The search ran over 11 crystals of space group Pbam, looking for a volume per atom of 10.96 Å³ within 0.80 Å³. Candidates were calculated one after another with PBE in VASP.

For every candidate the mean atomic mass was on hand from the start, listed in the table below.

```
candidate  mean atomic mass (u)
Na2Te2H                    60.4
CdSb2O4                    60.0
In2SiS                     72.4
SiC                        20.0
SiBi2Te5                  135.5
BeS                        20.5
Al2Pt                      83.0
SiO2                       20.0
PtS2                       86.4
Hg2TeF2                   113.4
LiSn2                      81.5
```

Earlier work on crystals of space group Pbam had shown that a higher mean atomic mass mostly meant a larger volume per atom, so we chose accordingly.

We picked BeS to start with, and it came out at 14.79 Å³.

The value was too high. Next came SiC, a crystal with a lower mean atomic mass (20.0 u), and it gave 10.47 Å³.

That matched 10.96 Å³, which made this the crystal we had been after.